In this section I look for the share of Se replaced by As that brings the lattice parameter c of FeSe (NiAs type) to 4.8688 Å, within 0.0001 Å, with calculations done in VASP at the PBEsol level. Only the settings 0, 6.25, 12.5 and 25 % were available for the runs.

The search begins at 0 %, where the result is 4.8849 Å. Run one used an end setting and came out too high. That leaves settings on one side only. Next is 12.5 %, which gives 4.8686 Å. With the target between the results for 0 % and 12.5 %, the setting 6.25 %, which lies between these two, was tried next and gives 4.8688 Å. As this falls within the allowed deviation from 4.8688 Å, the search stopped here, having taken three runs in total.